Calculations with PET-OMat-S in UPET were used to find which of 10 crystals that contain hafnium has a bulk modulus of 179.4 GPa, within 5.0 GPa. We calculated one candidate at a time. The table below lists the formation energy of each candidate, taken from earlier calculations.

```
candidate            formation energy (eV/atom)
Hf4AlN3 (P6_3/mmc)                      −1.4690
Hf3Ti4N7 (Immm)                         −1.7834
HfV5N6 (P-6m2)                          −1.1355
HfSi3C4 (P3m1)                          −0.1104
Hf2CoNiPt2Si4 (Cm)                      −0.7657
HfNbSi4 (Amm2)                          −0.4826
Hf5PCN3 (Cm)                            −1.3863
HfTiCuP3 (Pmm2)                         −0.6995
Zr2HfNbSi4 (Pm)                         −0.8187
HfFe2 (cubic Laves)                     −0.3197
```

The search is guided by a trend seen in earlier results for crystals that contain hafnium. In these, a higher formation energy is mostly accompanied by a lower bulk modulus.

1. HfFe2 was calculated first and gave a bulk modulus of 114.1 GPa.
2. Since the value was below the target, we chose a crystal with a lower formation energy. The choice was Hf2CoNiPt2Si4, at −0.7657 eV/atom, which gave 181.1 GPa.

It is therefore the crystal that was looked for. The search required two runs.